Search for the biaxial strain in the (0001) plane that brings the Fermi velocity of CoIr2 (CdI2 type) to 4.371 ×10⁵ m/s, within 0.020 ×10⁵ m/s, using PBE calculations in VASP 6.6.1. We are restricted to 0, +1, +2 and +3 %. Any other setting cannot be run.

First run at 0 %: 4.408 ×10⁵ m/s. An end setting was used first and its value is too high. Only one side is left to search, and +2 % comes next, with 4.228 ×10⁵ m/s.

The target lies between the results at 0 % and +2 %, so next run at +1 %, between the two: 4.321 ×10⁵ m/s. Result: no setting found. 0 % and +1 % bracket the target of 4.371 ×10⁵ m/s but both miss it by more than the tolerance, and no setting lies between them. Best is 0 % (4.408 ×10⁵ m/s). Linear estimate for the target: about +0.4 %.